Task: tune the share of Ru replaced by Co until HfRuB (P-62m) has a density of 12.505 g/cm³, within 0.030 g/cm³. All runs are LDA in SIESTA 5.4.2. The available settings are limited to 0, 33.3, 66.7 and 100 %, and the answer must be sought among these.

Run 1 at 100 % gives 12.315 g/cm³. Since the first run already used an extreme setting and its value was too low, the search can only move one way. 33.3 % is next and gives 12.693 g/cm³.

Going by a linear estimate, about 66 %. The nearest setting is 66.7 %, giving 12.498 g/cm³. Close enough to 12.505 g/cm³, so we're done.